## The band gap of InAlSb2 (P3m1) as a function of biaxial strain in the (0001) plane: locating a target value

Using HSE06 in PySCF, we search for the biaxial strain in the (0001) plane at which the band gap of InAlSb2 (P3m1) equals 1.033 eV, give or take 0.002 eV. Structural relaxation was carried out earlier with PBEsol and not repeated for these calculations. Calculations are available only at -1, -0.5, 0, +0.5 and +1 %, so the answer has to be one of these settings.

We begin at −1 % and obtain 1.040 eV.

The first run used a setting at the end of the available range, and its result was too high. Only settings on one side therefore remain, and the next to try is −0.5 %, which gives 1.034 eV. Since this is within the tolerance of the target value, the search is complete after two runs.